Looking through crystals that contain sodium for the right longitudinal speed of sound

Which of these 10 crystals that contain sodium has a longitudinal speed of sound of 3.121 km/s, within 0.100 km/s? We calculate the longitudinal speed of sound one candidate at a time with PBEsol in the unnamed code.

Below is the mean atomic mass for every candidate, known before the search starts.

```
candidate          mean atomic mass (u)
NaMgP (P4/nmm)                     26.1
KNaAl2Te4 (I422)                   78.3
NaIn2 (P6_3/mmc)                   84.2
NaCdAgSiS4 (I-4)                   49.9
NaCdP (P6_3mc)                     55.5
NaZnP (P4/nmm)                     39.8
NaInS2 (I-42d)                     50.5
NaMoSO (R3m)                       41.7
Na2Ag7P3 (C2/m)                    74.5
KNaAlGaTe4 (I222)                  83.6
```

Among crystals that contain sodium, a higher mean atomic mass has mostly gone with a lower longitudinal speed of sound in earlier results, so that is our guide here. First up is NaInS2, with a longitudinal speed of sound of 3.548 km/s. To bring the value down to the target, we chose a crystal with a higher mean atomic mass, namely NaCdP at 55.5 u. The result is 3.855 km/s. Contrary to the rule of thumb, NaCdP took us further from the target. Clearly the mean atomic mass doesn't decide everything, and the search goes on. To bring the value down to the target, we chose a crystal with a higher mean atomic mass, namely Na2Ag7P3 at 74.5 u. The result is 3.023 km/s. With that, we have found the crystal we wanted, and no further candidates need checking.